## Controlling the band gap of Si2P2O (Cmc2_1) with the biaxial strain in the (001) plane

The task is to find the biaxial strain in the (001) plane that gives Si2P2O (Cmc2_1) a band gap of 1.62 eV within 0.02 eV. Each run is a PBE calculation in Quantum ESPRESSO 7.5. Calculations can only be done at -2, -1, 0, +1 and +2 %.

The first run is at 0 % and gives 1.49 eV. The result lies below the target, so a second point is needed to find the direction. At +1 % the value is 1.55 eV. A linear estimate from the last two points puts the target near +2.2 %. The closest setting that can be run is +2 %, and it gives 1.61 eV. That result is within the tolerance of the target, which ends the search.

The runs from the description above, listed in the order they were done:

\begin{tabular}{lr}
\hline
strain (\%) & band gap (eV) \\
\hline
0 & 1.49 \\
1 & 1.55 \\
2 & 1.61 \\
\hline
\end{tabular}